The share of Si replaced by Hf at which Si3SnO8 (Immm) reaches a given volume per atom

The task is to find the share of Si replaced by Hf at which Si3SnO8 (Immm) has a volume per atom of 8.860 Å³, within 0.200 Å³. The runs use r2SCAN in the unnamed plane-wave code. The calculations can be done at 0, 33.3, 66.7 and 100 % and at no other setting.

The first run is at 66.7 %. It gives 11.220 Å³. The result exceeds the target. To find the direction, a second run is made at 33.3 %. Result: 10.072 Å³.

The value moved toward the target but did not reach it. A run further on, at 0 %, gives 8.855 Å³. This lies within the tolerance. The search ends. By interpolation, the value would be exactly 8.860 Å³ at about 0.1 %.